We want to find the pressure at which P (R-3m) has a minimum optical phonon frequency of 41 cm⁻¹, give or take 2 cm⁻¹. To find it, we run HSE06+D3 calculations in VASP 6.6.1. The available settings are limited to 0, 2, 4 and 6 GPa.

We start at 0 GPa and get 24 cm⁻¹. The first run already used a setting at one end of the range, and its result came out too low. That leaves only the settings on one side, so the next run uses 4 GPa, which gives 53 cm⁻¹.

Drawing a straight line through the last two results, we expect the target near 2.3 GPa. We take the closest available setting, 2 GPa, and get 41 cm⁻¹. This lies within the tolerance around the target of 41 cm⁻¹, and the search stops after three runs.